We looked for a crystal among 12 crystals of three elements whose bulk modulus is 64.2 GPa, with a tolerance of 7.0 GPa. Each candidate was calculated in turn with SevenNet-l3i5 in SevenNet. Earlier calculations give us the mean nearest-neighbour distance of each candidate, listed in the following table.

| candidate | structure | mean nearest-neighbour distance (Å) |
|---|---|---|
| ZrVC | R3m | 2.103 |
| AlW4S8 | F-43m | 2.345 |
| Sr4Al6O13 | I-43m | 1.921 |
| VGaO4 | Cmmm | 1.904 |
| Na2BrCl | P4/mmm | 2.935 |
| Hf5MnAs4 | C2/m | 2.651 |
| SiTeO4 | Cmmm | 1.862 |
| Be2Cd3Te5 | R3m | 2.656 |
| NbWC | R3m | 2.134 |
| Ca3MnO4 | P4/mmm | 2.318 |
| AlMoN2 | P3m1 | 1.932 |
| YVSi2 | Pmc2_1 | 2.557 |

Among crystals of three elements, earlier results show that a lower bulk modulus is mostly found where the mean nearest-neighbour distance is larger. This guided our choice.

The first candidate is AlMoN2, and its bulk modulus comes out as 220.2 GPa. This is too high, so next we tried a crystal with a larger mean nearest-neighbour distance: Hf5MnAs4, whose mean nearest-neighbour distance is 2.651 Å. It gives 125.5 GPa. The result is too high. Na2BrCl, with a mean nearest-neighbour distance of 2.935 Å, is a candidate with a larger mean nearest-neighbour distance, and it gives 21.0 GPa. This is too low, so next we tried a crystal with a smaller mean nearest-neighbour distance: Be2Cd3Te5, whose mean nearest-neighbour distance is 2.656 Å. It gives 39.1 GPa. That is where we had to stop. Our results and the search rule point to a mean nearest-neighbour distance somewhere between 2.651 Å and 2.656 Å, and none of the candidates left on the list sits in that range. Be2Cd3Te5 came closest, with 39.1 GPa.